### Finding a chosen band gap among crystals that contain phosphorus

Which of 11 crystals that contain phosphorus has a band gap of 0.572 eV, within 0.050 eV? The band gap is calculated for one candidate at a time. The calculations use PBE+D3(BJ) in Quantum ESPRESSO 7.5. A separate method was used for the structures. They were relaxed with PBEsol first. No calculation is needed for the mean atomic mass. It is known for every candidate, as listed.

| candidate | structure | mean atomic mass (u) |
|---|---|---|
| Li4PCl | R-3m | 15.70 |
| Ca6SbPN2 | P4/mmm | 42.12 |
| BP | zinc blende | 20.89 |
| In2PN | P-4m2 | 68.66 |
| Ga4As3P | R3m | 66.83 |
| Ga2In2BiSbP2 | P3m1 | 95.22 |
| In2PN | P3m1 | 68.66 |
| GaAlP2 | R3m | 39.66 |
| Sr6SbPN2 | P4/mmm | 70.65 |
| GaInAsP | Pmn2_1 | 72.61 |
| Ca3AsP | Pmm2 | 45.23 |

Earlier results for crystals that contain phosphorus show a trend. Those with a higher mean atomic mass mostly have a smaller band gap. This guides the choice.

The first candidate is In2PN (P3m1). Its band gap comes out at 0.000 eV. The value falls short. So the search moves to a lower mean atomic mass. Next is Ca6SbPN2, with 42.12 u. It yields 0.538 eV. This is the crystal we were looking for.